We're looking among 12 crystals with the cubic Laves structure that contain cobalt for one with a density of states near the Fermi level of 1.405 states/eV per atom, give or take 0.020 states/eV per atom. Each candidate is calculated with PBEsol in VASP, one after the other. So before starting, here is the volume per atom of each candidate, as found in earlier calculations.

```
candidate  volume per atom (Å³)
ThCo2                    15.011
SrCo2                    16.360
ZrCo2                    13.095
Co2W                     11.599
HfCo2                    12.867
TiCo2                    11.678
NbCo2                    12.176
TaCo2                    12.187
GdCo2                    14.419
Co2Mo                    11.587
LuCo2                    13.979
AlCo2                    11.683
```

We can lean on what is known for crystals with the cubic Laves structure that contain cobalt. There, those with a larger volume per atom have mostly shown a lower density of states near the Fermi level, and this guides the choice.

1. First we calculate Co2W. The result is 1.610 states/eV per atom.
2. Since that's too high, we look for a larger volume per atom. For LuCo2 the volume per atom is 13.979 Å³, and the result is 1.213 states/eV per atom.
3. If we draw a straight line through the last two points, the target sits at a volume per atom near 12.828 Å³. The closest remaining candidate is HfCo2, at 12.867 Å³, which gives 1.325 states/eV per atom.
4. Using a straight line through the two latest results, we'd want a volume per atom of about 12.073 Å³. Among those left, NbCo2 is nearest at 12.176 Å³, and its result is 1.552 states/eV per atom.
5. The linear estimate says a volume per atom of about 12.623 Å³. The best match left is TaCo2, with 12.187 Å³, and it comes out at 1.408 states/eV per atom.

This result falls within the tolerance, which makes this crystal the one being looked for.